# Dependence of the volume per atom of Cd5TeSe2S2 (I-4m2) on the strain along [001] under uniaxial stress

The aim is to find the strain along [001] under uniaxial stress at which the volume per atom of Cd5TeSe2S2 (I-4m2) reaches 29.330 Å³, within 0.010 Å³. Calculations with PET-OMat-S in UPET are used to answer this. Calculations are available only at the settings -4.5, -3, -1.5 and 0 %.

At 0 %, the first calculation yields 29.516 Å³. The value so far is too high. Since stretching a crystal usually gives it more volume, the next run used -1.5 %, which gave 29.425 Å³. The last two results, joined by a straight line, point to about -3.1 %. Since the nearest available setting is -3 %, the next run is made there. It gives 29.333 Å³. Since this value is within the tolerance of the target value, no further runs are needed.